### A lattice parameter a target and a screen of crystals of the CsCl type

Which of these 10 crystals of the CsCl type has a lattice parameter a of 2.97 Å, give or take 0.01 Å? One candidate at a time, vdW-DF-cx calculations in VASP 6.6.1 answer that.

Each candidate's mean atomic mass is already available and listed here.

```
candidate  mean atomic mass (u)
FePd                       81.1
NbRu                       97.0
FeNi                       57.3
InMo                      105.4
FeMo                       75.9
GaRu                       85.4
FePt                      125.5
TiAg                       77.9
NiMo                       77.3
MnAl                       41.0
```

Among crystals of the CsCl type, a higher mean atomic mass mostly goes with a larger lattice parameter a, at least in earlier results. That is a useful guide here.

First up is InMo, which gives 3.28 Å. To bring the value down, FeNi is next, as its mean atomic mass is lower (57.3 u). The result is 2.81 Å. Drawing a straight line through the last two points, the target sits near a mean atomic mass of 73.7 u. The closest remaining candidate is FeMo at 75.9 u, which gives 2.97 Å. This crystal matches 2.97 Å within tolerance, which ends the search.